Among 10 crystals of three elements, we searched for one with a band gap of 1.54 eV, within 0.10 eV, calculating one candidate at a time with GPAW 26.7.0 at the TASK level. The geometries were taken from earlier relaxations performed with PBEsol. Each candidate's mean atomic mass, known in advance, is listed below.

```
candidate                  mean atomic mass (u)
ZrPdSn (half-Heusler)                     105.5
ScGaN2 (R-3m)                              35.7
Mg3BiH3 (Pm-3m)                            40.7
GeSnO3 (cubic perovskite)                  47.9
HgCdSe2 (P3m1)                            117.7
ZnGa2O4 (spinel)                           38.4
CaCd2Sb2 (P-3m1)                          101.7
Si4PbC5 (I-4m2)                            38.0
Mg3AsH3 (Pm-3m)                            21.6
Al2SbAs (P3m1)                             62.7
```

For crystals of three elements, earlier results indicate that the band gap is mostly smaller where the mean atomic mass is higher. We use this to guide the choice.

A first calculation for ZnGa2O4 gives 4.17 eV.

Being too high, this led us to a candidate with a higher mean atomic mass, namely ZrPdSn (105.5 u), for which the calculation gives 0.66 eV.

With the result below the target, we turned to CaCd2Sb2, whose mean atomic mass of 101.7 u is lower, and found 0.95 eV.

The value lies below the target, and the next candidate, Al2SbAs, has a lower mean atomic mass of 62.7 u. It yields 1.62 eV.

Since this lies within the tolerance, this crystal is the one that was looked for, and four runs were needed in all.